Which of these 12 crystals of space group P4mm has an effective hole mass of 1.22 mₑ, give or take 0.03 mₑ? We go through them one by one, computing the effective hole mass with r2SCAN+rVV10 in the unnamed plane-wave code.

Here is the band gap for each candidate, taken from earlier calculations:

```
candidate,band gap (eV)
ZnCdSn2O4,1.15
SrSnO2,1.38
ZnSn3O4,1.16
GeSnO2,0.70
MgZnSn2O4,1.57
ZnSnO2,1.76
MgPbO2,2.18
CaZnSn2O4,1.67
Cu2Bi2SeSO2,0.72
BaCaTi2O6,2.23
CdPbO2,0.50
Ba2GeSnF8,3.93
```

What guides the choice is a trend in earlier results for crystals of space group P4mm: where the band gap is larger, the effective hole mass is mostly larger too.

We start with Cu2Bi2SeSO2, and its effective hole mass comes out as 0.64 mₑ. We're below the target, so we pick MgZnSn2O4, whose band gap of 1.57 eV is larger. That gives 0.64 mₑ. The value is too low. The next choice is therefore BaCaTi2O6, which has a larger band gap of 2.23 eV, and its result is 1.40 mₑ. A straight line through the last two results puts the target at a band gap of about 2.07 eV. Among the candidates left, MgPbO2 comes nearest with 2.18 eV, and it gives 1.22 mₑ. That matches the target of 1.22 mₑ, so this is the crystal the search was after.